### Screening crystals that contain silicon for a desired density

Which of 10 crystals that contain silicon has a density of 8.121 g/cm³, within a tolerance of 0.300 g/cm³? To answer this, the density of individual candidates is calculated in turn with r2SCAN in the unnamed code. Each candidate is listed below together with its mean atomic mass, which is already known.

| candidate | structure | mean atomic mass (u) |
|---|---|---|
| RuMoSi4 | P4/mmm | 52 |
| Zr3Hf4IrSi8 | Pm | 88 |
| Ni2Pd2SiGe3 | Pm | 72 |
| PdIrRu2Si2 | P-6m2 | 93 |
| Ni4Ir4Si5Ge3 | Pm | 85 |
| Ca3SiS | Imma | 36 |
| SiGeN2O | Cc | 29 |
| Ti4Ni3IrSi4 | Pm | 56 |
| ScInSi2O7 | C2 | 30 |
| TiTaSiC3 | Imm2 | 49 |

In selecting candidates, use is made of the observation, based on earlier results for crystals that contain silicon, that a higher mean atomic mass is mostly associated with a higher density. As the first candidate, Ni4Ir4Si5Ge3 is calculated, yielding a density of 10.309 g/cm³. Since the result exceeds the target, the next candidate is chosen with a lower mean atomic mass. This is Ni2Pd2SiGe3, with a mean atomic mass of 72 u, and its calculation yields 8.295 g/cm³. The result matches the target of 8.121 g/cm³ within the tolerance, so this crystal is identified as the one sought.